# Effect of biaxial strain in the (0001) plane on the Fermi velocity of Ba2N (R-3m)

At which biaxial strain in the (0001) plane does the Fermi velocity of Ba2N (R-3m) equal 3.28 ×10⁵ m/s, within 0.02 ×10⁵ m/s? The question is answered by r2SCAN calculations in the unnamed plane-wave code. No settings other than -2.4, -1.2, 0, +1.2 and +2.4 % are accessible to calculation.

At 0 %, the first run yields 3.15 ×10⁵ m/s.

This value is too low, and a single run does not show which way to go. A second run is therefore made at +1.2 %, giving 3.28 ×10⁵ m/s. As this is within the tolerance of the target value, no further runs were made. The search required two runs.